For Ga2Cd2O5 (P-3m1) we seek the pressure that brings its maximum zone-centre phonon frequency without LO shift to 510.64 cm⁻¹, allowing a tolerance of 2.00 cm⁻¹. The calculations are run with rev-vdW-DF2 in VASP. It should be borne in mind that the computations are limited to 0, 2, 4 and 6 GPa.

At 0 GPa the calculation gives 504.90 cm⁻¹. With the first run made at a limit of the range and its value too low, settings on only one side are left for consideration. 4 GPa is selected next. The result is 521.41 cm⁻¹. The straight line through the last pair of points crosses the target at about 1.4 GPa, so the next run is at 2 GPa, the nearest setting. It yields 513.80 cm⁻¹. The target of 510.64 cm⁻¹ lies between the results for 0 GPa and 2 GPa, which are neighbouring settings, but neither result is within the tolerance. The closer of the two is 2 GPa, with 513.80 cm⁻¹. A straight line between the two results reaches the target at about 1.3 GPa.